The aim here is to find the pressure at which the maximum zone-centre phonon frequency without LO shift of BeCdNCl (P3m1) equals 1180 cm⁻¹ to within 7 cm⁻¹. The calculations use PBEsol as implemented in VASP 6.6.1. Calculations are available only at 0, 5, 10 and 20 GPa.

At 0 GPa, the starting point, the value is 1096 cm⁻¹.

A value that is too low at the extreme setting of the range leaves only one direction open. The search continued with 10 GPa and obtained 1175 cm⁻¹. The value falls within the tolerance, which ends the search after two runs.